Finding the biaxial strain in the (100) plane that gives W2Mo2Te5Se2S (Cm) a target volume per atom

We ask at which biaxial strain in the (100) plane the volume per atom of W2Mo2Te5Se2S (Cm) reaches 23.5 Å³, within 0.1 Å³, and answer with rVV10 calculations in the unnamed plane-wave code. Runs are available at -2.4, -1.2, 0, +1.2 and +2.4 % and at no other setting.

Our first run uses +1.2 % and returns 24.7 Å³. It is known that stretching a crystal usually gives it more volume. As the present result is too high, the search continues with -1.2 % and finds 23.9 Å³.

A straight line through the two latest points meets the target near -2.4 %. At -2.4 %, the closest available setting, we obtain 23.5 Å³. With this the search reaches 23.5 Å³ within the tolerance and stops.

All runs described so far appear below, listed in the order of execution.

\begin{tabular}{lr}
\hline
strain (\%) & volume per atom (Å³) \\
\hline
1.2 & 24.7 \\
-1.2 & 23.9 \\
-2.4 & 23.5 \\
\hline
\end{tabular}